# Which of the crystals of space group Pmm2 that contain selenium reaches the wanted density?

We calculate the density of 15 crystals of space group Pmm2 that contain selenium one by one with PBEsol in VASP until one reaches 8.042 g/cm³ within 0.100 g/cm³. Below, we list the mean atomic mass of each candidate, available before the search.

| candidate | mean atomic mass (u) |
|---|---|
| Cd4TeSe3 | 101.77 |
| Nb2Se5 | 82.95 |
| Li2HfPbSe4 | 89.43 |
| Mg3CdTe2SeS | 68.94 |
| NaLiSb2Se4 | 73.67 |
| Hg4TeSe3 | 145.86 |
| Mg2Cd4Te5Se | 101.27 |
| Ge2SeS | 64.07 |
| Zn4TeSe3 | 78.25 |
| Ge3SnSe3S | 75.70 |
| Cu3SbSe4 | 78.54 |
| LiZr2BiSe6 | 87.22 |
| SnPbTeSe | 133.12 |
| K2InTlSe2O2 | 73.42 |
| Zr2HfNbSe8 | 90.47 |

The search relies on earlier results for crystals of space group Pmm2 that contain selenium, in which a higher mean atomic mass mostly comes with a higher density. The first candidate is K2InTlSe2O2, and its density comes out at 4.636 g/cm³. The last value lies below the target, so the next candidate needs a higher mean atomic mass. We choose Hg4TeSe3 (145.86 u), which gives 7.981 g/cm³. This crystal is the one the search looks for, so it ends here.